The task is to find which of 9 crystals of space group Pmm2 has a band gap of 1.463 eV, to within 0.060 eV. The band gap is calculated for one candidate at a time with optB86b-vdW in VASP. Structural relaxation was carried out separately, with rVV10, prior to these calculations.

The mean atomic mass of each candidate is already known and is listed below.

| candidate | mean atomic mass (u) |
|---|---|
| WMo3Te8 | 124.4 |
| Ba2NbBiO6 | 67.3 |
| Ca2NbBiO6 | 47.8 |
| GaB3P2N2 | 24.0 |
| PtMo3Te8 | 125.3 |
| TiReMo2Te8 | 120.6 |
| Mo3SnTe8 | 118.9 |
| Sr2NbBiO6 | 57.3 |
| NbSn2BiO6 | 63.5 |

Among crystals of space group Pmm2, a higher mean atomic mass has generally gone with a smaller band gap in earlier results, and the search is steered accordingly. The first candidate is NbSn2BiO6, with a band gap of 1.621 eV. The value exceeds the target. We therefore moved to Ba2NbBiO6, whose mean atomic mass is higher at 67.3 u, and obtained 1.427 eV. The result lies within tolerance of the target of 1.463 eV, so the search closes with this crystal.